# Finding the biaxial strain in the (0001) plane that gives MgZn5O6 (R3) a specified volume per atom

This problem asks for the biaxial strain in the (0001) plane that brings the volume per atom of MgZn5O6 (R3) to 12.10 Å³, within 0.03 Å³. Each run is a PBE calculation in VASP. A run may be performed at each of the settings -2, -1, 0, +1 and +2 %, but at no other setting.

A first run is made at 0 %. It gives 12.36 Å³. With the value too high, the choice of the next setting follows from physics: stretching a crystal usually gives it more volume. The run at -1 % gives 12.23 Å³. The straight line through the two most recent results meets the target at roughly -2.0 %. At -2 %, the nearest setting available, the result is 12.09 Å³. The target is thus met within the tolerance, and the search concludes after three runs.